Which biaxial strain in the (100) plane brings the density of ZrTi2Pb3O9 (Pmm2) to 7.91 g/cm³, within 0.02 g/cm³? Calculations with PET-MAD-S 1.6 in UPET can answer this. It should be said that the calculations are restricted to -2, -1, 0, +1 and +2 %.

At +2 %, the calculation gives 7.61 g/cm³. Because stretching a crystal usually lowers its density, and the current value is too low, the appropriate next step is +1 %. The run there gives 7.71 g/cm³. Linearly, the target would be reached at about −1.0 %. The nearest setting available is −1 %, and it yields 7.90 g/cm³. That is close enough to the target of 7.91 g/cm³, and the search concludes after three runs.